# A screen of crystals of space group R3m for a target effective hole mass

Among 10 crystals of space group R3m, we look for one with an effective hole mass of 0.70 mₑ, within 0.02 mₑ, calculating the effective hole mass with LDA in CP2K 2026.2 for one candidate at a time. Structural relaxation was carried out separately, with PBEsol, ahead of these calculations. The band gap of each candidate is known from earlier calculations and is listed below.

| candidate | band gap (eV) |
|---|---|
| Al3Ga2As3P2 | 1.090 |
| MgZn4O5 | 0.878 |
| Zn3Cd2Se2S3 | 1.014 |
| TiSnPb2O6 | 2.491 |
| Al6GaN7 | 2.791 |
| Ga5As2P3 | 0.866 |
| MgScGaO4 | 3.141 |
| Si4Ge | 0.511 |
| Al4InSb5 | 0.798 |
| Hg6Pb2Te6SeS | 0.306 |

Earlier results for crystals of space group R3m show that those with a larger band gap mostly have a larger effective hole mass, and we use this to guide the choice among them.

Calculating Al4InSb5 first, we find an effective hole mass of 0.15 mₑ. The result falls short of the target, which points to a larger band gap. We therefore take TiSnPb2O6 (2.491 eV) and obtain 0.70 mₑ. This meets the target of 0.70 mₑ within the tolerance, so the search ends with this crystal.